I look for a band gap of 1.25 eV, within 0.09 eV, among 13 crystals of space group I-42d. The calculations are done with TASK in GPAW 26.7.0, one crystal at a time. The crystal structures had been relaxed beforehand with a different method, HSE06.

The table below lists the mean atomic mass of each candidate, which is already known.

\begin{tabular}{lr}
\hline
candidate & mean atomic mass (u) \\
\hline
AlAgSe2 & 73.2 \\
SnS2 & 60.9 \\
CdSiP2 & 50.6 \\
GaAuS2 & 82.7 \\
GaCuTe2 & 97.1 \\
ZnGeP2 & 50.0 \\
ScAgS2 & 54.2 \\
GaCuSe2 & 72.8 \\
GeS2 & 45.6 \\
AlAuTe2 & 119.8 \\
ScCuS2 & 43.2 \\
MgPbP2 & 73.4 \\
ZnSiSb2 & 84.2 \\
\hline
\end{tabular}

I rely on a pattern seen earlier for crystals of space group I-42d: those with a higher mean atomic mass mostly show a smaller band gap.

For ScCuS2, the first candidate, I find 1.63 eV. The result is too high. The next candidate should have a higher mean atomic mass, so I take ScAgS2, with 54.2 u, and obtain 2.61 eV. This goes against the rule of thumb: ScAgS2 takes me further from the target. So the mean atomic mass is not the whole story, and I keep going. Since the value lies above the target, I choose a crystal with a higher mean atomic mass. This is ZnSiSb2 (84.2 u), which gives 1.29 eV. The result lies within the tolerance of the target, which makes this the crystal I wanted.